## The biaxial strain in the (001) plane needed for a given mean nearest-neighbour distance of ScNbPb2O6 (Amm2)

The aim is to find the biaxial strain in the (001) plane that brings the mean nearest-neighbour distance of ScNbPb2O6 (Amm2) to 2.0649 Å, to within 0.0006 Å. Each run is a calculation with MACE-MPA-0 in MACE. Calculations are available only at -2, -1, 0, +1 and +2 %.

Starting at 0 %, the result is 2.0587 Å.

The value found up to this point is too low. Stretching a crystal usually moves its atoms apart, so the search moves to +1 %, where the result is 2.0619 Å.

Drawing a straight line through the last two results puts the target near +1.9 %. The run is made at +2 %, the nearest available setting, and gives 2.0650 Å.

The target is reached within the tolerance, and the search finishes here.

For reference, the runs are summarized below in the order in which they were performed.

```
strain (%),mean nearest-neighbour distance (Å)
0,2.0587
1,2.0619
2,2.0650
```